## Determination of the pressure at which SiGe3O8 (Immm) attains a target lattice parameter b

For SiGe3O8 (Immm), the pressure giving a lattice parameter b of 6.147 Å, with a tolerance of 0.002 Å, was searched for. The calculations were carried out at the rigid-ion Morse level using LAMMPS. Calculations can be performed only at the following settings: 0, 1.5, 3, 4.5 and 6 GPa.

At 0 GPa, a value of 6.195 Å was obtained in the first run. So far the result is too high. It is known that pressure usually shortens the lattice parameters. Accordingly, 1.5 GPa is chosen as the next setting, and 6.182 Å is obtained.

A straight line through the last two runs reaches the target at about 5.5 GPa. The nearest available setting, 6 GPa, was used next and gave 6.146 Å. This lies within the tolerance, and the search is ended.

All runs described above are listed in the table below in the order in which they were performed.

| pressure (GPa) | b (Å) |
|---|---|
| 0 | 6.195 |
| 1.5 | 6.182 |
| 6 | 6.146 |